Finding the share of Na replaced by Li that gives NaCl (rock salt) the wanted band gap

The question is at which share of Na replaced by Li the band gap of NaCl (rock salt) reaches 5.447 eV, within 0.060 eV. We answer it with PBE calculations in VASP 6.6.1. The set of possible runs is limited to 0, 25, 50, 75 and 100 %.

We start at 25 % and get 5.184 eV.

That's under the target, and a single run doesn't show the direction. So we try 0 %, and that gives 5.000 eV.

If we draw a straight line through the last two runs, it reaches the target at about 61 %. The nearest setting we can use is 50 %, and that gives 5.430 eV.

That meets the target: at 50 % we get 5.430 eV, after three runs in total.